At which biaxial strain in the (001) plane does the volume per atom of CdSiGeSnO7 (P1) come to 12.812 Å³, to within 0.020 Å³? Calculations with SevenNet-0+D3(BJ) in SevenNet 0.13.0 are used to answer this. Calculations are available only at the following settings: -2, -1, 0, +1 and +2 %.

The first run, at −2 %, gives 12.497 Å³. So far the result is too low. It is known that stretching a crystal usually gives it more volume. The search therefore moves to 0 %, which yields 12.706 Å³. A linear estimate based on the last two results places the target near +1.0 %. The closest setting that can be used is +1 %, and it yields 12.809 Å³. With this result inside the tolerance, the search is complete after three runs.

The runs described above are listed below in the order in which they were carried out.

| strain (%) | volume per atom (Å³) |
|---|---|
| −2 | 12.497 |
| 0 | 12.706 |
| 1 | 12.809 |